For SrCd3F8 (Pm-3m), the pressure is varied until the lattice parameter a comes to 5.3963 Å within 0.0060 Å, with each run calculated by PBEsol in VASP. For now, the runs are limited to the settings 0, 2, 4, 6 and 8 GPa.

A first run at 0 GPa comes out at 5.4896 Å. Our value at this stage is too high, and pressure usually shortens the lattice parameters. The next setting is therefore 2 GPa, with a result of 5.4546 Å. Following a linear estimate from the last two results, the target lies near 5.3 GPa, so the next run is at 6 GPa. It gives 5.3930 Å. Here the result falls within the tolerance around the target 5.3963 Å, and the search ends.